Finding a crystal with a chosen minimum direct gap among crystals that contain sulfur

Which of 13 crystals that contain sulfur has a minimum direct gap of 1.1 eV, within 0.1 eV? To answer this, the minimum direct gap is calculated for one candidate at a time with HSE06@PBE in GPAW. Each structure had first been relaxed with PBE.

Known values of mean atomic mass for the candidates are as follows.

<table>
<tr><th>candidate</th><th>structure</th><th>mean atomic mass (u)</th></tr>
<tr><td>ZnCd2S3</td><td>I-4m2</td><td>64.4</td></tr>
<tr><td>HfSnS4</td><td>Imma</td><td>70.9</td></tr>
<tr><td>Hf2Pt2SeS7</td><td>Cm</td><td>87.5</td></tr>
<tr><td>La4S3N2</td><td>Pnnm</td><td>75.5</td></tr>
<tr><td>KSbS2</td><td>R-3m</td><td>56.2</td></tr>
<tr><td>CdHgTeS</td><td>P2</td><td>118.2</td></tr>
<tr><td>Mg3ZnS4</td><td>Cm</td><td>33.3</td></tr>
<tr><td>MgCdS2</td><td>R3m</td><td>50.2</td></tr>
<tr><td>AlGaAg2S4</td><td>I-4</td><td>55.1</td></tr>
<tr><td>Cd6Se5S</td><td>P3m1</td><td>91.8</td></tr>
<tr><td>NaS</td><td>P-62m</td><td>27.5</td></tr>
<tr><td>In4Te2SeS</td><td>Cm</td><td>103.2</td></tr>
<tr><td>Na2LiGa3Se3S3</td><td>P31m</td><td>49.6</td></tr>
</table>

Previous work on crystals that contain sulfur shows that a higher mean atomic mass usually goes with a smaller minimum direct gap. Within crystals that contain sulfur, this serves as a guide when choosing which candidate to calculate.

The first candidate is KSbS2, with a minimum direct gap of 2.0 eV. Since the result exceeds the target, Hf2Pt2SeS7 is chosen next for its higher mean atomic mass of 87.5 u. Its value is 1.6 eV. This is too high, so the next candidate has a higher mean atomic mass: In4Te2SeS, with 103.2 u. It gives 1.0 eV. Being within the tolerance, this crystal satisfies the search, and no further candidates are examined.